Which of the films with (11-20) faces that contain sulfur has the wanted electron affinity?

PBEsol calculations in the unnamed code, done one candidate at a time, are used to find which of 12 films with (11-20) faces that contain sulfur has an electron affinity within 0.03 eV of 3.85 eV.

Earlier calculations provide the band gap of all candidates, listed here.

| candidate | crystal structure | film | band gap (eV) |
|---|---|---|---|
| InCdSbS(11-20) | R3m | 11.0 Å | 0.831 |
| ZnS(11-20) | P6_3mc | 3.8 Å | 3.029 |
| Zn4CdS5(11-20) | R3m | 7.7 Å | 2.201 |
| Hg5Ge3Sn2S5(11-20) | – | 9 Å, Sn at the surface | 0.555 |
| Zn3Hg2TeS4(11-20) | – | 8 Å, Te at the surface | 1.511 |
| La2MgHfSO5(11-20) | – | 11 Å, S at the surface | 3.051 |
| CdHgTeS(11-20) | R3m | 8.7 Å | 0.917 |
| CuSiAsS(11-20) | R3m | 3.8 Å | 1.208 |
| Cd5SeS4(11-20) | R3m | 4.2 Å | 2.042 |
| Mg2TeS(11-20) | P3m1 | 8.6 Å | 2.511 |
| MgCdS2(11-20) | P3m1 | 6.1 Å | 2.575 |
| Pb3TeSeS(11-20) | P3m1 | 8.7 Å | 1.062 |

Earlier results for films with (11-20) faces that contain sulfur show that those with a larger band gap mostly have a smaller electron affinity, and we use this to guide the choice.

We start with Zn3Hg2TeS4(11-20), which gives 4.02 eV.

The result lies above the target, so we pick Cd5SeS4(11-20), whose band gap of 2.042 eV is larger. Its result is 3.87 eV.

The result is within the tolerance, so this is the crystal we were looking for.